**Screening of crystals of the Cu3Au type that contain aluminium for a specified maximum zone-centre phonon frequency without LO shift**

The question is which of 12 crystals of the Cu3Au type that contain aluminium has a maximum zone-centre phonon frequency without LO shift of 338 cm⁻¹, within 3 cm⁻¹. The maximum zone-centre phonon frequency without LO shift is calculated with PBEsol in VASP, one candidate at a time. Earlier calculations give the mean nearest-neighbour distance for each candidate, as shown below.

| candidate | mean nearest-neighbour distance (Å) |
|---|---|
| ZnAl3 | 2.816 |
| AlPt3 | 2.738 |
| AlFe3 | 2.545 |
| MnAl3 | 2.698 |
| Al3Au | 2.838 |
| ScAl3 | 2.880 |
| YAl3 | 2.984 |
| ZrAl3 | 2.880 |
| AlNi3 | 2.488 |
| LiAl3 | 2.830 |
| AlMo3 | 2.779 |
| LuAl3 | 2.945 |

For crystals of the Cu3Au type that contain aluminium, earlier calculations indicate that the maximum zone-centre phonon frequency without LO shift is mostly lower where the mean nearest-neighbour distance is larger. The search made use of this. The first candidate is AlFe3, whose maximum zone-centre phonon frequency without LO shift comes out as 371 cm⁻¹. As the value is above the target, MnAl3 is chosen next for its larger mean nearest-neighbour distance of 2.698 Å, and it gives 385 cm⁻¹. For MnAl3, the value went in the opposite direction to that expected, so the mean nearest-neighbour distance alone does not determine the outcome. As the value is above the target, Al3Au is chosen next for its larger mean nearest-neighbour distance of 2.838 Å, and it gives 298 cm⁻¹. A straight line through the last two results puts the target at a mean nearest-neighbour distance of about 2.774 Å. Of the remaining candidates, AlMo3 comes closest with 2.779 Å, and it gives 340 cm⁻¹. This crystal is therefore the one that was sought, and the search ended there.